### Picking one of the films that contain aluminium by its electron affinity

Out of 12 films that contain aluminium, we wanted the one whose electron affinity is 4.019 eV, give or take 0.060 eV. Each candidate was calculated in turn with LDA, using CP2K 2026.2. The crystal structures themselves had been relaxed beforehand with a different method, PBE.

From earlier calculations, the band gap of each candidate is already known:

```
candidate            crystal structure    film  band gap (eV)
YSc2AlN4(11-20)                    R3m   6.4 Å           1.22
AlGa2P3(010)                      Imm2   5.8 Å           0.35
AlP(11-20)                    wurtzite  11.7 Å           1.84
Al2SbP(11-20)                      R3m   8.3 Å           0.93
Al2Ga3P5(100)                    I-4m2   5.8 Å           0.43
AlIn2AsP2(11-20)                  P3m1   4.2 Å           1.89
Al3Ga3Bi2SbAs3(010)                 Cm  12.8 Å           0.55
AlTlAsP(010)                        Pm  18.7 Å           0.50
Al2GaAs2N(100)                    Imm2   7.6 Å           1.29
Sc3Al2N5(010)                     Immm   6.6 Å           0.69
Al3Ga2As5(11-20)                   R3m   6.1 Å           0.32
Al5SbAs3P(11-20)                   R3m   8.2 Å           0.96
```

For films that contain aluminium, earlier results suggest a trend: the band gap and the electron affinity tend to move in opposite directions, so those with a larger band gap mostly have a smaller electron affinity. This guides which one to pick.

1. I started with Al2Ga3P5(100), which gives 5.242 eV.
2. This is more than the target, which points toward a larger band gap. Al2GaAs2N(100), with 1.29 eV, gives 4.004 eV.

This is close enough to the target of 4.019 eV, so the search ends here, after two runs.